So here's the problem: for HfZn2SnO6 (R3), what biaxial strain in the (0001) plane gives a minimum direct gap of 2.719 eV, to within 0.010 eV? We'll work it out with optB88-vdW calculations in VASP. Just so it's clear, the relaxation of the structures was done earlier, with PBEsol. The set of possible runs is limited to -2, -1, 0, +1 and +2 %.

The first run, at -2 %, gives 2.875 eV.
So the opening run was at the edge of the range, and it gave too high a value. There is no room to go further out, which means every remaining candidate is on one side. We take 0 % next and get 2.779 eV.
If we draw a straight line through the last two runs, it reaches the target at about +1.2 %. The nearest setting we can use is +1 %, and that gives 2.712 eV.
So the result falls within the tolerance, and the search is finished after three runs.